Take 13 crystals with the spinel structure. We look for a band gap of 2.6 eV, with a tolerance of 0.2 eV. We calculate one crystal after another with GLLB-SC in GPAW 26.7.0. The structures were relaxed beforehand. That was done with PBEsol.

One thing is known in advance: the mean atomic mass. This table gives it for each candidate.

```
candidate,mean atomic mass (u)
ZnAl2O4,26.2
MgAl2S4,29.5
Si2GeN4,26.4
CdAl2O4,32.9
MgRh2O4,42.0
Li2WO4,37.4
MgSc2S4,34.6
MgGa2O4,32.5
Mg2SiO4,20.1
ZnAl2S4,35.4
ZnIn2S4,60.5
Al2CdS4,42.1
ZnGa2O4,38.4
```

We can lean on earlier results for crystals with the spinel structure. In those, the band gap is mostly smaller where the mean atomic mass is higher. So we pick candidates with that in mind.

1. We start with CdAl2O4. The result is 5.1 eV.
2. That is too high. So we want a crystal whose mean atomic mass is higher. We take Al2CdS4, with a mean atomic mass of 42.1 u. It gives 4.2 eV.
3. A linear estimate from the last two points says the mean atomic mass should be about 58.5 u. The closest remaining candidate is ZnIn2S4, with 60.5 u. Its result is 2.6 eV.

That is close enough to the target. This crystal is the one, and it took three runs to find.